We look for the pressure at which Hf3Nb2C5 (R-3m) has a lattice parameter c of 39.19 Å. A deviation of up to 0.02 Å is accepted. Each run is an r2SCAN calculation with the unnamed code. Only the settings 0, 2.5, 5 and 10 GPa are available for runs.

Starting point: 5 GPa. This gives 39.41 Å.

The search stands at a value that is too high. It is known that pressure usually shortens the lattice parameters. Following that, the next setting is 10 GPa. It gives 39.19 Å. That is close enough to 39.19 Å. We stop after two runs.